# Finding a crystal with a given energy above the bulk among sheets that contain bromine

Calculations with LDA in SIESTA were run on 8 sheets that contain bromine, one at a time, to find one whose energy above the bulk reached 0.16 J/m² within 0.01 J/m².

Values of layer spacing from earlier calculations, one per candidate:

```
candidate	form	layer spacing (Å)
Zr2BrN2Cl	3 layers	9.304
HfTiAs2Br2	2 layers	6.039
MgIBr	2 layers	6.328
Ti2BrN2Cl	3 layers	9.026
HfBrN	3 layers	9.586
MoTe4Br	2 layers	6.408
ScNbBr2N2	2 layers	8.232
Hf2BrN2Cl	3 layers	9.243
```

Earlier results for sheets that contain bromine showed that those with a larger layer spacing mostly had a lower energy above the bulk. This guided the choice of candidates.

Started with Hf2BrN2Cl, which gave 0.21 J/m².

Since the value was too high, the next candidate needed a larger layer spacing. HfBrN, at 9.586 Å, was run and gave 0.15 J/m².

That matched the target of 0.16 J/m² within the tolerance, and the search among crystals stopped here.